# Search among crystals that contain selenium for a specified minimum direct gap

Using VASP with HSE06, the minimum direct gap is calculated for candidates from 14 crystals that contain selenium, one at a time, until one reaches 3.72 eV within 0.10 eV. Each structure had already been relaxed with PBEsol, and these calculations were performed on the resulting geometries. The search is guided by the mean atomic mass, which is already known for all candidates:

```
candidate     structure  mean atomic mass (u)
Mg3TeSe2           P3m1                  59.7
Cd4Hg2Se3S3        P3m1                  98.7
KLiSe            P4/nmm                  41.7
ZnPb3Se2S2         P3m1                 113.6
BeCd3SeS3          P3m1                  65.2
Cd3Hg2Se5         I-4m2                 113.3
ZnCdTeSe           P3m1                  96.1
Mg4Te2SeS          P3m1                  57.9
MgCd4Se4S          Imm2                  82.2
YInSeS              R3m                  78.7
Zn3Cd2SeS4          R3m                  62.8
CuBiSeO          P4/nmm                  91.9
Mg3Be2Se4S        I-4m2                  43.9
Li2HgSiTeSe3         Cm                  75.9
```

In earlier work on crystals that contain selenium, those with a higher mean atomic mass were mostly found to have a smaller minimum direct gap. Candidates are picked with this in mind.

CuBiSeO is taken first, and its minimum direct gap is 1.39 eV.

This is too low, so a crystal with a lower mean atomic mass comes next: KLiSe, whose mean atomic mass is 41.7 u. It gives 3.70 eV.

This meets the target of 3.72 eV to within tolerance, and the search among the crystals ends.